To find which of 15 films that contain gallium reaches a band gap of 0.550 eV within 0.080 eV, the candidates are calculated in turn with PBE in GPAW 26.7.0. The table below lists the mean nearest-neighbour distance of each candidate, taken from earlier calculations.

| candidate | crystal structure | film | mean nearest-neighbour distance (Å) |
|---|---|---|---|
| GaCo(110) | CsCl type | 10.2 Å | 2.465 |
| GaSb(110) | zinc blende | 8.8 Å | 2.676 |
| Al2Ga2InAs5(010) | Cm | 4.1 Å | 2.451 |
| GaInS3(010) | Cm | 7.7 Å | 2.301 |
| Ga2InAs3(11-20) | P3m1 | 6.3 Å | 2.516 |
| Al2GaAs3(010) | Imm2 | 12.2 Å | 2.471 |
| Ti4GaSi2Ge(010) | – | 10 Å, Ge at the surface | 2.534 |
| Ga2SbAs(11-20) | R3m | 8.5 Å | 2.534 |
| GaSn(100) | I-4m2 | 16.6 Å | 2.932 |
| LiYGa4(11-20) | P-6m2 | 8.7 Å | 2.721 |
| AlGa2As3(100) | Imm2 | 4.1 Å | 2.430 |
| GaCuSe2(110) | I-42d | 4.0 Å | 2.373 |
| LiGaSe2(11-20) | R3m | 12.2 Å | 2.393 |
| Ga2SeS2(100) | Imm2 | 7.5 Å | 2.284 |
| Li4Mg2GaAu(11-20) | R3m | 6.9 Å | 2.745 |

Earlier results for films that contain gallium show that those with a larger mean nearest-neighbour distance mostly have a smaller band gap. The next candidate is chosen with this in mind. The first calculation is for Al2Ga2InAs5(010). Its band gap comes out as 1.750 eV. The last result exceeds the target, so LiYGa4(11-20) is calculated next, with a larger mean nearest-neighbour distance of 2.721 Å. It gives 0.000 eV. From the last two points, a straight line predicts a mean nearest-neighbour distance of roughly 2.636 Å. The nearest remaining crystal is GaSb(110), with 2.676 Å. It yields 0.537 eV. This crystal is the one that was looked for, so the search ends here.